## Search among crystals of space group P3m1 for a target effective electron mass

The aim is to find, among 12 crystals of space group P3m1, one with an effective electron mass of 0.19 mₑ, within 0.04 mₑ. Candidates are calculated one by one with PBE in Quantum ESPRESSO 7.5. Candidates and their minimum direct gap, from prior calculations:

| candidate | minimum direct gap (eV) |
|---|---|
| Y2GaN3 | 0.94 |
| Zr3Si5C8 | 0.85 |
| NaLiS2 | 1.15 |
| MgZn2Se3 | 1.39 |
| Pb3SeS2 | 1.34 |
| GaB2PN2 | 1.15 |
| Y2Al3BN6 | 1.75 |
| Cd2HgS3 | 0.31 |
| Al2Ga4As3P3 | 0.82 |
| BaSr2Ti2SnO9 | 2.58 |
| CsYWMoO8 | 4.21 |
| InBN2 | 0.79 |

The choice follows a trend seen in earlier results for crystals of space group P3m1: where the minimum direct gap is larger, the effective electron mass is mostly larger.

Starting with CsYWMoO8 gives an effective electron mass of 1.54 mₑ. Too high. The next choice is Pb3SeS2, whose minimum direct gap is smaller at 1.34 eV. It yields 0.43 mₑ. Linear estimate: minimum direct gap about 0.72 eV. Nearest remaining candidate: InBN2, at 0.79 eV. Result: 0.17 mₑ. This is the crystal that was looked for, after three runs.